Search among films that contain scandium for a given ionisation energy

The question is which of 12 films that contain scandium has an ionisation energy of 4.196 eV, within 0.100 eV. The ionisation energy is calculated for one candidate at a time with PBE in VASP 6.6.1.

For each candidate, mean nearest-neighbour distance is already known from earlier calculations and is listed here:

```json
[
  {"candidate": "YSc2N3(010)", "crystal structure": "Immm", "film": "7.0 Å", "mean nearest-neighbour distance (Å)": 2.2623},
  {"candidate": "ScGaO3(11-20)", "crystal structure": "R3c", "film": "5.2 Å", "mean nearest-neighbour distance (Å)": 1.9476},
  {"candidate": "Lu2Sc2BiSb2As(11-20)", "crystal structure": "–", "film": "9 Å, As at the surface", "mean nearest-neighbour distance (Å)": 2.8185},
  {"candidate": "ScZnInO4(11-20)", "crystal structure": "R3m", "film": "8.6 Å", "mean nearest-neighbour distance (Å)": 2.0105},
  {"candidate": "LuScP2(110)", "crystal structure": "P4/mmm", "film": "10.9 Å", "mean nearest-neighbour distance (Å)": 2.6686},
  {"candidate": "Sc2AlIn2N5(010)", "crystal structure": "Imm2", "film": "9.2 Å", "mean nearest-neighbour distance (Å)": 2.1837},
  {"candidate": "Sc2BiN3(010)", "crystal structure": "Immm", "film": "4.8 Å", "mean nearest-neighbour distance (Å)": 2.1399},
  {"candidate": "La2ScAlO6(11-20)", "crystal structure": "R-3", "film": "5.6 Å", "mean nearest-neighbour distance (Å)": 1.9929},
  {"candidate": "Y2ScAlN4(11-20)", "crystal structure": "R3m", "film": "6.6 Å", "mean nearest-neighbour distance (Å)": 2.0617},
  {"candidate": "Sc2GeTe2Se2(100)", "crystal structure": "Imm2", "film": "5.7 Å", "mean nearest-neighbour distance (Å)": 2.6352},
  {"candidate": "ScTaO4(100)", "crystal structure": "Cmmm", "film": "6.7 Å", "mean nearest-neighbour distance (Å)": 1.9028},
  {"candidate": "ScInCu2O4(11-20)", "crystal structure": "P-3m1", "film": "8.3 Å", "mean nearest-neighbour distance (Å)": 1.9065}
]
```

For films that contain scandium, earlier results show that a larger mean nearest-neighbour distance mostly goes with a lower ionisation energy. This was used to guide the choice.

The search begins with ScTaO4(100). Its ionisation energy comes out as 6.979 eV.

As the result is above the target, Sc2GeTe2Se2(100) was chosen next for its larger mean nearest-neighbour distance (2.6352 Å). This gives 4.807 eV.

Too high a value is obtained, so the search moves to a larger mean nearest-neighbour distance. Lu2Sc2BiSb2As(11-20), at 2.8185 Å, gives 4.063 eV.

The value is too low. A candidate with a smaller mean nearest-neighbour distance, LuScP2(110) at 2.6686 Å, was calculated next and yields 4.226 eV.

The search therefore stops here, since this is the crystal that was sought.